Finding the biaxial strain in the (001) plane at which SiSn (Pmma) reaches a set mean nearest-neighbour distance

Question: which biaxial strain in the (001) plane gives SiSn (Pmma) a mean nearest-neighbour distance of 2.5510 Å, within 0.0020 Å? It is answered by runs with PBE in VASP 6.6.1. At settings other than -1.5, -0.75, 0, +0.75 and +1.5 %, no runs are possible.

At 0 %, the first run gives 2.5412 Å. Next step: +1.5 %, chosen because the value is too low and stretching a crystal usually moves its atoms apart. This run gives 2.5589 Å. From the last two runs, a linear estimate gives about +0.83 %. Of the settings available, +0.75 % is nearest: 2.5501 Å. Here the result meets the target of 2.5510 Å within the tolerance, and the search is finished.

Below is a summary of all runs, kept in the order in which they were performed.

| strain (%) | mean nearest-neighbour distance (Å) |
|---|---|
| 0 | 2.5412 |
| 1.5 | 2.5589 |
| 0.75 | 2.5501 |